At what pressure is the volume per atom of Pb2SeS (R-3m) 26.74 Å³, to within 0.04 Å³? We find out with PBEsol calculations in Quantum ESPRESSO 7.5. Runs are possible only at 0, 0.5, 1 and 2 GPa.

We start at 0 GPa and get 26.96 Å³. The value so far is too high. Since pressure lowers the volume per atom, the next run uses 1 GPa. It gives 26.51 Å³. The linear estimate from the last two runs is about 0.49 GPa. We run at 0.5 GPa, the closest available setting, and get 26.73 Å³. The result is close enough to the target of 26.74 Å³. The search stops here.